# Biaxial strain in the (0001) plane needed for a given density in MgTiNi2Bi2 (R3m)

The aim is to find the biaxial strain in the (0001) plane at which MgTiNi2Bi2 (R3m) has a density of 8.86 g/cm³, within 0.02 g/cm³. Method: PBEsol in VASP. Runs are possible only at the following settings: -2, -1, 0, +1 and +2 %.

The first run, at 0 %, gives 8.97 g/cm³.

+1 % comes next, because stretching a crystal usually lowers its density and the value so far is too high. It gives 8.86 g/cm³. This is within the tolerance of the target, so the search ends.